# Finding the right pressure for the mean nearest-neighbour distance of ZrHfPb2O6 (P4/mmm)

To find the pressure at which ZrHfPb2O6 (P4/mmm) has a mean nearest-neighbour distance of 2.256 Å (within 0.002 Å), I did a series of PBE runs with Quantum ESPRESSO 7.5. We can run at 0, 3, 6 and 9 GPa, but not at anything in between or beyond those.

Starting at 9 GPa, I obtained 2.220 Å. So far the value had come out too low. As pressure usually brings the atoms closer together, the sensible next step was 3 GPa, and that run gave 2.244 Å. Fitting a straight line to the last two runs points to about 0.0 GPa. The run at 0 GPa, as close to that as the settings allow, gave 2.257 Å. That falls within the tolerance, so no further runs were needed.